# Density of Ni2PdPtGe4 (Pm) as a function of strain along [001] under uniaxial stress

The task is to locate the strain along [001] under uniaxial stress for which the density of Ni2PdPtGe4 (Pm) equals 9.670 g/cm³, with a tolerance of 0.006 g/cm³. All runs use MACE-MPA-0 in MACE. Because the runs were restricted to -3, -2, -1 and 0 %, intermediate settings are not considered here.

For the first run, at 0 %, the value obtained is 9.628 g/cm³. As the result is too low and stretching a crystal usually lowers its density, the search moves to -2 %. That run gives 9.689 g/cm³. The last two runs, joined by a straight line, point to roughly -1.4 %. Since -1 % is the nearest setting available, it is calculated next and gives 9.658 g/cm³. The target 9.670 g/cm³ falls between the results for -2 % and -1 %, which are adjacent settings. Both miss the tolerance. Closest: -1 %, at 9.658 g/cm³. A straight line between the two results crosses the target near -1.4 %.

Listed in the table that follows are all of the runs discussed above, from first to last.

| strain (%) | density (g/cm³) |
|---|---|
| 0 | 9.628 |
| -2 | 9.689 |
| -1 | 9.658 |